**Adjusting biaxial strain in the (100) plane to reach a target density for Sr2TiRuO6 (P4/mmm)**

This section describes a search for the biaxial strain in the (100) plane at which the calculated density of Sr2TiRuO6 (P4/mmm) equals 5.747 g/cm³ within 0.020 g/cm³. All runs used PET-OMat-S as implemented in UPET. Runs are available at -2.4, -1.2, 0, +1.2 and +2.4 % and at no other settings.

A calculation at +2.4 % gives a value of 5.487 g/cm³. The current value is too low. As stretching a crystal usually lowers its density, the appropriate next setting is +1.2 %, and this yields 5.572 g/cm³.

The last two values, joined by a straight line, point to about −1.3 %. Since −1.2 % is the closest available setting, it was used next and gives 5.745 g/cm³. The target of 5.747 g/cm³ is met at −1.2 %, where the value is 5.745 g/cm³. This required three runs in total.